## Target band gap for GaIn6P7 (R3m): search over biaxial strain in the (0001) plane

The aim is to find the biaxial strain in the (0001) plane at which the band gap of GaIn6P7 (R3m) reaches 0.955 eV, within 0.007 eV. This is determined by calculations with r2SCAN in the unnamed plane-wave code. The calculations used structures previously relaxed with PBEsol. Calculations are available only at the following settings: -2.4, -1.6, -0.8 and 0 %.

Starting at 0 %, the calculation returns 0.897 eV. The first run used the extreme setting at one end of the available range, and its value was already too low. Only settings on one side of it could therefore raise the value, and the next run used -0.8 %, which gave 0.951 eV. This is within the tolerance, and the search was stopped after two runs.